Which of 13 films that contain selenium has an electron affinity of 3.565 eV, within 0.040 eV? The electron affinity is calculated with PBE in GPAW, one candidate at a time. The geometry of each crystal was taken from a previous relaxation with PBEsol. We begin from earlier calculations, which give the following band gap for the candidates.

```
candidate	crystal structure	film	band gap (eV)
SnSe(110)	rock salt	4.2 Å	1.17
MgCdSe2(11-20)	R-3m	3.9 Å	1.27
CdHgTeSe(11-20)	P3m1	8.9 Å	1.10
MgHg2SeS2(11-20)	P3m1	4.2 Å	2.47
Hg2SeS(010)	Cm	10.6 Å	0.75
ScTlSe2(11-20)	R-3m	3.9 Å	1.98
BeCdSeS(11-20)	R3m	3.9 Å	2.82
Hg2TeSe(010)	Pmc2_1	7.7 Å	0.51
Bi3SbTe3Se3(010)	Cm	4.2 Å	1.33
ZrSe2(100)	Pca2_1	10.0 Å	0.82
SnPb3Te2Se2(100)	C2/m	14.4 Å	0.32
MgGeSe3(11-20)	R3c	9.9 Å	0.98
Sb2Te2Se(010)	C2/m	4.2 Å	1.26
```

In films that contain selenium, as earlier results show, the electron affinity is mostly smaller where the band gap is larger. This points to which candidate to take.

For the first candidate, ScTlSe2(11-20), the calculation gives 3.486 eV.

This is too low, so the next candidate should have a smaller band gap: Bi3SbTe3Se3(010), with 1.33 eV. It gives 3.203 eV.

With Bi3SbTe3Se3(010), the value moved away from the target instead of towards it. This shows that the band gap does not settle the matter alone, and the search continues. To bring the value up, we pick a crystal whose band gap is smaller: Hg2SeS(010), at 0.75 eV. The result is 4.664 eV.

The linear estimate from the last two results is a band gap of about 1.19 eV. Of the crystals left, SnSe(110), at 1.17 eV, is nearest, and it gives 3.590 eV.

Since this result lies within the tolerance, this crystal is the one sought.